We want the volume per atom of NiCu (P4/mmm) to be 10.611 Å³, within 0.010 Å³, and vary the biaxial strain in the (001) plane to get there. The calculations use PBEsol in the unnamed plane-wave code. The calculations are limited to -2.4, -1.6, -0.8 and 0 %, and no other settings are possible.

We start at 0 % and obtain 10.774 Å³. So far the result is too high. From physics we know that stretching a crystal usually gives it more volume. Following that, the next run is at -1.6 %, which gives 10.651 Å³. A linear estimate through the two latest runs points to about -2.12 %. Taking the nearest setting, -2.4 %, we obtain 10.580 Å³. The best that the available settings offer is -2.4 %, with 10.580 Å³, and that is still outside the tolerance. The target 10.611 Å³ lies between the results for the neighbouring settings -2.4 % and -1.6 %. A straight line through those two results crosses the target at about -2.05 %.